Goal: find among 16 crystals that contain zinc one with a formation energy of -1.698 eV/atom within 0.080 eV/atom. Candidates are calculated one after another using PBEsol in VASP.

For each candidate, the mean nearest-neighbour distance is already known from earlier calculations. The values are:

```
candidate    structure  mean nearest-neighbour distance (Å)
Mg3MnZnCdO6         Cm                                 1.99
MgZn4O5           P3m1                                 1.97
Rb2CaZnF6       P4/mmm                                 2.25
ZnFe3C           Pm-3m                                 2.02
Mg4ZnCdTe6          Cm                                 2.74
MgZn5Se6          P3m1                                 2.45
MgZn3Cd4Te8      I-4m2                                 2.69
MgZnS2              Cm                                 2.35
ZnCdGeO4        Pmc2_1                                 1.98
ZnCu2PbSe4       I-42m                                 2.44
ZnNiO2            R-3m                                 2.10
ZnHg2TeSe2        Immm                                 2.78
ZnHg4S5          I-4m2                                 2.49
ZnCdNiSn          P3m1                                 2.52
MgZnHgTe3           Cm                                 2.69
HgZnTe2          P-4m2                                 2.69
```

Among crystals that contain zinc, a larger mean nearest-neighbour distance mostly goes with a higher formation energy. This is known from earlier results. The search uses it to pick candidates.

Candidate 1 is ZnFe3C. The calculated formation energy is -0.043 eV/atom. The result is above the target. MgZn4O5 has a smaller mean nearest-neighbour distance (1.97 Å) and is tried next. It gives -1.734 eV/atom. The target was -1.698 eV/atom. This crystal meets it. No further candidates are needed.